At which pressure does the band gap of AlBiO3 (cubic perovskite) reach 2.10 eV, within 0.01 eV? r2SCAN calculations in the unnamed plane-wave code answer this. Calculations are available only at 0, 2.5, 5 and 10 GPa.

A first calculation at 5 GPa yields 2.20 eV. Since the result exceeds the target and a single run cannot show the direction, 2.5 GPa is tried next. The result is 2.15 eV. By linear estimate from the last two runs, the target lies near 0.0 GPa. The run at 0 GPa, the closest setting available, gives 2.10 eV. This satisfies the tolerance. No more settings are tried.

The table below gives every run in the order it was made.

<table>
<tr><th>pressure (GPa)</th><th>band gap (eV)</th></tr>
<tr><td>5</td><td>2.20</td></tr>
<tr><td>2.5</td><td>2.15</td></tr>
<tr><td>0</td><td>2.10</td></tr>
</table>